The exercise asked at which biaxial strain in the (0001) plane the volume per atom of Ta3Nb2C5 (R-3m) reached 11.088 Å³, within 0.010 Å³. Calculations with PET-MAD-S 1.6 in UPET were used to answer it. Calculations were limited to the settings -1, -0.5, 0, +0.5 and +1 %.

A first run was made at 0 %. It gave 11.201 Å³. Given a value that was too high, and given that stretching a crystal usually gives it more volume, the search moved to -0.5 %. The calculation returned 11.149 Å³.

Treating the last two results as lying on a straight line gave an estimate of about -1.09 %, so the next run was made at -1 %, yielding 11.091 Å³. With the result inside the tolerance around the target of 11.088 Å³, the search finished after three runs.